Target: a volume per atom of 10.66 Å³ for BaAl2SnO6 (P4/mmm), within 0.04 Å³. The pressure is varied in BEEF-vdW runs with VASP 6.6.1. Calculations can be done at 0, 4, 8 and 12 GPa and at no other settings.

The search starts at 0 GPa, which gives 11.17 Å³. Because pressure lowers the volume per atom, a value that is too high points to 8 GPa as the next setting. It gives 10.65 Å³. This is within tolerance of the target, so the search ends.